We ask which of 13 crystals of space group I-4m2 has an elastic constant C13 of 62 GPa, within 4 GPa, and calculate the elastic constant C13 one candidate at a time with MACE-MPA-0 in MACE. From earlier calculations, the formation energy of each candidate is known:

| candidate | formation energy (eV/atom) |
|---|---|
| AlGa2As3 | -0.3983 |
| LaNbGe2O8 | -2.3670 |
| NbAl2Pt | -0.5859 |
| ZrNiPtSi2 | -0.8714 |
| ErFeNiSi2 | -0.7711 |
| BaCoPdAs2 | -0.6212 |
| HfCoNiSi2 | -0.7576 |
| GaIn2Bi2P | -0.0314 |
| In3As2P | -0.2406 |
| AlGa2N3 | -0.8337 |
| Ga2BSbAs2 | 0.0198 |
| Zn4HgS5 | -0.6695 |
| AlGa2P3 | -0.4976 |

Earlier results for crystals of space group I-4m2 show that those with a higher formation energy mostly have a lower elastic constant C13. This guides the choice of candidates. The first candidate is AlGa2N3, and its elastic constant C13 comes out as 126 GPa. Since the value lies above the target, we choose a higher formation energy and calculate Ga2BSbAs2 (0.0198 eV/atom), which gives 60 GPa. That matches the target of 62 GPa, and the search stops after two runs.